**Locating a target maximum atomic spin moment for MnS (NiAs type) by scanning the biaxial strain in the (10-10) plane**

We determine the biaxial strain in the (10-10) plane at which the maximum atomic spin moment of MnS (NiAs type) reaches 3.172 μB within 0.010 μB, using PBEsol calculations in VASP 6.6.1. Within this study, simulations are restricted to -1, -0.5, 0, +0.5 and +1 %.

Starting from 0 %, the result is 3.026 μB.

Below target after one run, the search continues at -1 %, with a result of 2.877 μB.

From a straight line through the two latest results, the target lies near +0.98 %. We use +1 %, the closest setting, and obtain 3.175 μB.

Since this matches the target of 3.172 μB within the tolerance, no further runs are needed.